At which share of O replaced by S does the density of Y2O3 (Pbcn) reach 3.918 g/cm³, within 0.030 g/cm³? Runs with MACE-MPA-0 in MACE answer this. The choice is limited to 0, 16.7, 50, 83.3 and 100 %, since calculations are possible at these settings and at no others.

The first run, at 0 %, gives 5.189 g/cm³. The opening run, at the extreme setting, gave a value above the target. That leaves settings on a single side, and 16.7 % came next, with a result of 4.798 g/cm³. The last two runs, joined by a straight line, point to about 54 %. At 50 %, the nearest available setting, the result is 3.984 g/cm³. Right direction, too small a step. The next run, at 83.3 %, gives 3.916 g/cm³. This is within the tolerance. The search is complete after four runs. By interpolation between runs, the exact value 3.918 g/cm³ corresponds to about 82.3 %.